# Setting the volume per atom of CoNi3Si2 (P2_1/m) by biaxial strain in the (001) plane

Calculations with PET-OMat-S in UPET were run to find the biaxial strain in the (001) plane that brings the volume per atom of CoNi3Si2 (P2_1/m) to 11.323 Å³, within 0.020 Å³. Calculations can only be run at 0, +1.2, +2.4 and +3.6 %.

At 0 %, the first run gives 10.878 Å³.

So far the value is too low. Since stretching a crystal usually gives it more volume, the next setting lies on the side that corrects this, and +1.2 % gives 11.025 Å³.

The last two runs, joined by a straight line, point to about +3.6 %. Taking the nearest setting, +3.6 %, gives 11.331 Å³.

The target of 11.323 Å³ is met within the tolerance, and no further runs are needed.